Search among crystals that contain tungsten for a set formation energy

Which of 13 crystals that contain tungsten has a formation energy of −0.2798 eV/atom, to within 0.0300 eV/atom? Each candidate is calculated in turn with PBE+D3(BJ) in VASP. The candidates and their volume per atom, taken from earlier calculations, are shown below.

```
candidate	structure	volume per atom (Å³)
TaWSe2S2	C2/m	19.21
ReW2MoS8	Imm2	17.28
W3MoSe6S2	P3m1	19.19
TaW2MoS8	P-6m2	17.70
W4Te5Se3	Pm	22.99
VW2MoS8	P3m1	17.13
VW3Se6S2	Pm	18.99
WTeSe	P3m1	22.36
ZrWSe4	P-6m2	21.99
NbWTe2S2	R3m	20.88
TaNbW2Se7S	Pm	20.23
TaW2MoS8	P1	17.46
WTeSe	P6_3mc	21.92
```

Earlier results for crystals that contain tungsten show that those with a larger volume per atom mostly have a higher formation energy, which guides the choice of candidate.

Starting with VW2MoS8, the result is −0.9734 eV/atom. This is too low, so a crystal with a larger volume per atom is tried next: WTeSe (P3m1), whose volume per atom is 22.36 Å³. It gives −0.2832 eV/atom. That matches the target of −0.2798 eV/atom, and the search stops after two runs.